The question was which of these 9 films with (11-20) faces has an electron affinity of 3.3 eV, give or take 0.1 eV. I ran the candidates one by one with HSEsol in VASP. The structures were relaxed first, with PBE. These calculations used them as they were.

The table lists the band gap of every candidate. These values come from earlier calculations.

```
candidate,crystal structure,film,band gap (eV)
Al2PN(11-20),P3m1,3.5 Å,3.5
Ga4BiSbP2(11-20),–,"8 Å, Bi at the surface",1.5
InN(11-20),wurtzite,9.0 Å,1.1
Al2SbAs(11-20),P3m1,6.3 Å,1.2
Ga2SbAs(11-20),P3m1,8.4 Å,1.6
CdS(11-20),NiAs type,15.3 Å,1.9
MgZnO2(11-20),R3m,8.2 Å,3.4
CuAgCl2(11-20),P3m1,5.9 Å,3.1
Si5Ge(11-20),P3m1,"7.8 Å, H-capped",1.8
```

I chose by band gap. In earlier results for films with (11-20) faces, crystals with a larger band gap mostly have a smaller electron affinity.

Ga4BiSbP2(11-20) came first, with a result of 3.5 eV. The value was too high, so the next candidate needed a larger band gap. Si5Ge(11-20) has 1.8 eV. Its result was 3.3 eV. This one fits, so I stopped here.